This search looks for the biaxial strain in the (010) plane that brings the mean nearest-neighbour distance of AlAg (Pmmn) to 2.7557 Å (tolerance 0.0060 Å). Calculations use PBE in the unnamed plane-wave code. The available settings are limited to -1.2, 0, +1.2 and +2.4 %, and the answer must be sought among these.

Run 1 at 0 % gives 2.7175 Å. The value so far is too low. Since stretching a crystal usually moves its atoms apart, the next run uses +2.4 %, which gives 2.7723 Å.

From a straight line through the two latest results, the target should be near +1.7 %. At +1.2 %, the closest option, the result is 2.7422 Å. The target of 2.7557 Å falls between the results for +1.2 % and +2.4 %, two neighbouring settings, but neither is within the tolerance. The closest is +1.2 %, at 2.7422 Å. A straight line between the two results reaches 2.7557 Å at about +1.7 %.